For YAlO3 (R32), the question is which share of O replaced by N brings the maximum gap near the Fermi level to 2.829 eV, within 0.040 eV. Runs with PBEsol in the unnamed code settle it. Calculations are available only at the following settings: 0, 2.38, 4.17 and 16.67 %.

The search starts at 0 %, where the calculation gives 4.141 eV. A value that is too high at the very edge of the range leaves only one side to search. Of the settings on that side, 4.17 % comes next. It gives 2.921 eV. The step was in the right direction but too short. A run further on, at 16.67 %, gives 2.810 eV. The target of 2.829 eV is thus met within the tolerance, and the search ends.